Which of the sheets that contain tungsten meets a target ionisation energy

To find an ionisation energy of 4.9 eV, within 0.1 eV, among 10 sheets that contain tungsten, we evaluate the candidates one at a time with PBEsol in GPAW. For each candidate, earlier calculations already provide the mean nearest-neighbour distance. The following table summarises these values.

```
candidate	mean nearest-neighbour distance (Å)
WMoS2O2	2.14
WGeTe3	2.56
NbReW2S8	2.39
W2MoSe6	2.52
W2SeS3	2.42
WMoTe2Se2	2.58
W3MoS8	2.40
WMo3S8	2.39
W3Se2S4	2.43
W3Te4S2	2.54
```

Earlier results indicate that, within sheets that contain tungsten, the ionisation energy is mostly lower where the mean nearest-neighbour distance is larger. This trend guides the selection.

First in line is WGeTe3, with a calculated ionisation energy of 4.4 eV. The value lies below the target, and W2SeS3, with a smaller mean nearest-neighbour distance of 2.42 Å, comes next. The calculation yields 5.6 eV. From the last two results, a linear estimate places the target at a mean nearest-neighbour distance of about 2.50 Å. We choose W2MoSe6, whose mean nearest-neighbour distance of 2.52 Å is nearest, and obtain 5.2 eV. To bring the result down, the next candidate is W3Te4S2, whose mean nearest-neighbour distance of 2.54 Å is larger. It gives 4.9 eV. This crystal fits the target of 4.9 eV, and the search concludes after four runs in total.